We want to find the strain along [100] under uniaxial stress at which Hf5NbN6 (C2/m) has a transverse strain of 0.33 %, give or take 0.06 %. The runs use MACE-MPA-0 in MACE. You can choose from -2, -1, +1 and +2 %. Other settings cannot be run.

To begin, we calculate at +1 %. The result is -0.31 %. The current result is too low. It is known that a crystal that is stretched in one direction usually shrinks across it, so the search continues with -2 %. This gives 0.66 %. A linear estimate from the last two runs suggests -1.0 %. The nearest setting on offer is -1 %, and it gives 0.32 %. That is close enough to 0.33 %, and the search ends after three runs.